### Finding the strain along [100] under uniaxial stress that gives TiNbO4 (Imm2) a target volume per atom

The study seeks the strain along [100] under uniaxial stress at which TiNbO4 (Imm2) has a volume per atom of 18.12 Å³, within 0.01 Å³. We run r2SCAN in VASP to find it. Runs are available at -0.8, 0, +0.8 and +1.6 % and at no other setting.

The search begins at +1.6 %, which gives 18.22 Å³. The value so far is too high. Since stretching a crystal usually gives it more volume, the search moves to 0 %, which gives 18.15 Å³.

A straight line through the two latest points meets the target near -0.69 %. At -0.8 %, the closest available setting, we obtain 18.11 Å³. This is within the tolerance, so the search ends.